## Choosing the biaxial strain in its plane that gives AlCl3 (single layer) a wanted minimum optical phonon frequency

We look for the biaxial strain in its plane at which AlCl3 (single layer) has a minimum optical phonon frequency of 111.92 cm⁻¹. A deviation of up to 0.60 cm⁻¹ is accepted. The calculations use r2SCAN in GPAW. We can run calculations at the following settings only: 0, +1, +2 and +3 %.

The first run is at 0 %. It gives 113.39 cm⁻¹. With the starting setting at the edge of what is available and its result above the target, the search can only proceed in one direction. It moves to +2 %, where the calculation returns 107.38 cm⁻¹.

Since the target lies between the results at 0 % and +2 %, the search moves to +1 %. This gives 111.96 cm⁻¹. That meets the target of 111.92 cm⁻¹. No further runs are needed. If we interpolate between the runs, exactly 111.92 cm⁻¹ corresponds to about +1.01 %.